# Au (fcc): choosing the pressure to obtain a given volume per atom

Calculations with VASP 6.6.1, using PBEsol, are employed to determine the pressure at which the volume per atom of Au (fcc) equals 16.662 Å³ to within 0.060 Å³. Calculations are, however, available only at 0, 4, 8 and 16 GPa, so the answer must be drawn from these settings alone.

At 16 GPa, the calculation yields 15.775 Å³.

It is known that pressure lowers the volume per atom. As the result obtained so far is too low, the search moves accordingly to 4 GPa, where the value is 16.624 Å³.

The target of 16.662 Å³ is thereby met to within the tolerance, and the search stops here.